We search 15 crystals that contain phosphorus for a band gap of 0.47 eV. The tolerance is 0.05 eV. Candidates are calculated one at a time with LDA in FLEUR MaX-R8.1. Before these calculations, all structures had been relaxed with r2SCAN.

The mean atomic mass is available for all candidates:

<table>
<tr><th>candidate</th><th>mean atomic mass (u)</th></tr>
<tr><td>BaMg2P2 (I4/mmm)</td><td>50</td></tr>
<tr><td>Ba3P (P6_3/mcm)</td><td>111</td></tr>
<tr><td>B2PN (R3m)</td><td>17</td></tr>
<tr><td>Ga2CuPS2 (I-4m2)</td><td>50</td></tr>
<tr><td>AlB3P4 (P-43m)</td><td>23</td></tr>
<tr><td>AlInP2 (P4/mmm)</td><td>51</td></tr>
<tr><td>Li4HgP2 (R-3m)</td><td>41</td></tr>
<tr><td>Ba6AsPN2 (Fm-3m)</td><td>96</td></tr>
<tr><td>AlP (wurtzite)</td><td>29</td></tr>
<tr><td>Al2AsP (P-4m2)</td><td>40</td></tr>
<tr><td>In5As3P2 (Imm2)</td><td>86</td></tr>
<tr><td>MoP2 (Cmc2_1)</td><td>53</td></tr>
<tr><td>LiYCu2P2 (P-3m1)</td><td>47</td></tr>
<tr><td>Ta2Nb2AsP3 (C2)</td><td>89</td></tr>
<tr><td>AlGaIn2As2P2 (Cmm2)</td><td>67</td></tr>
</table>

Among crystals that contain phosphorus, a higher mean atomic mass mostly goes with a smaller band gap. Earlier results show this. It guides which candidate to try next.

1. Starting with Ba3P, we obtain 0.00 eV.
2. We are below the target. We pick a crystal with a lower mean atomic mass. That is In5As3P2, with 86 u, and it gives 0.00 eV.
3. The last result is too low. So the next candidate has a lower mean atomic mass: AlGaIn2As2P2, at 67 u. It gives 0.48 eV.

That crystal meets the target of 0.47 eV. The search ends after three runs.